Out of 9 crystals that contain nitrogen, we want one whose band gap comes to 3.17 eV, with a tolerance of 0.20 eV. The band gap is computed with r2SCAN+D3(BJ) in GPAW, one candidate after another. All structures used here were first relaxed with r2SCAN.

Each candidate comes with a known mean atomic mass, listed below.

\begin{tabular}{lrr}
\hline
candidate & structure & mean atomic mass (u) \\
\hline
KN3 & R-3m & 20.28 \\
Al5Ga3N8 & Pm & 28.51 \\
MgGeN2 & I-42d & 31.24 \\
Al4SbPN2 & Pm & 36.08 \\
GaN & zinc blende & 41.87 \\
AlGa2N3 & Immm & 34.74 \\
GaN & P4\_2/mnm & 41.87 \\
Ga3AsN2 & P3m1 & 52.02 \\
Zn3Al2N4 & C2/c & 34.01 \\
\hline
\end{tabular}

For crystals that contain nitrogen, earlier results suggest that the mean atomic mass and the band gap move in opposite directions: a higher mean atomic mass mostly means a smaller band gap. The choice of candidate follows this rule. First we calculate Ga3AsN2 and get 0.00 eV. Too low. We pick Zn3Al2N4, whose mean atomic mass is lower at 34.01 u, and obtain 1.57 eV. We are below the target. The next crystal, Al5Ga3N8, has a lower mean atomic mass (28.51 u) and gives 3.91 eV. From a straight line through the last two results, the target should sit at a mean atomic mass of about 30.25 u. MgGeN2, with 31.24 u, is the nearest remaining candidate and gives 3.25 eV. With this result, the crystal we were after has been found.